Our aim was to tune the pressure until the density of AgW (CsCl type) came within 0.040 g/cm³ of 15.492 g/cm³. All runs were done in VASP with PBEsol. The runs were limited to 0, 3, 6, 9 and 12 GPa, so no other settings were available to us.

The first run, at 0 GPa, gives 15.121 g/cm³.

Since pressure raises the density and our value was too low, it made sense to try 6 GPa next. That run gave 15.504 g/cm³. This meets the target of 15.492 g/cm³ within the tolerance, which ends the search.